### Screening films with (110) faces that contain nickel by maximum atomic spin moment

This search goes through 14 films with (110) faces that contain nickel looking for a maximum atomic spin moment of 0.7 μB within 0.1 μB. The maximum atomic spin moment of each candidate comes from a separate PBEsol calculation in VASP 6.6.1. From earlier calculations, the density of states near the Fermi level of every candidate is already known:

| candidate | crystal structure | film | DOS within 0.2 eV of the Fermi level (states/eV per atom) |
|---|---|---|---|
| Mn2NiPd(110) | P4/mmm | 8.1 Å | 0.6 |
| NiAu2(110) | – | 9 Å, Ni at the surface | 1.2 |
| MnNiSb(110) | half-Heusler | 8.2 Å | 0.4 |
| MnFeNi(110) | I4mm | 3.4 Å | 1.1 |
| Al3Fe2Ni5(110) | – | 10 Å, Fe at the surface | 0.8 |
| CoNi2Cu(110) | Pmm2 | 8.0 Å | 1.2 |
| AlCoNiIr(110) | – | 8 Å, Ni at the surface | 1.2 |
| Zn2NiO3(110) | – | 9 Å, Ni at the surface | 0.3 |
| V2Ni3Pt3Si3Ge(110) | – | 7 Å, V at the surface | 0.8 |
| Ni(110) | fcc | 18.4 Å | 1.7 |
| MnAlNi2(110) | Heusler | 8.1 Å | 0.6 |
| MnNi2Sn(110) | Heusler | 8.4 Å | 0.6 |
| Ni2Cu3(110) | I4/mmm | 3.5 Å | 1.2 |
| Al13Co6Ni3Pt2Ir6(110) | – | 8 Å, Pt at the surface | 0.7 |

The search draws on a trend seen in earlier results for films with (110) faces that contain nickel: a higher density of states near the Fermi level mostly comes with a smaller maximum atomic spin moment. For Al3Fe2Ni5(110), the first candidate, we get 3.0 μB. The result is above the target. Next is Ni(110), whose density of states near the Fermi level is higher at 1.7 states/eV per atom, and it comes out at 0.8 μB. Since the value is within the tolerance, this is the crystal the search was meant to find.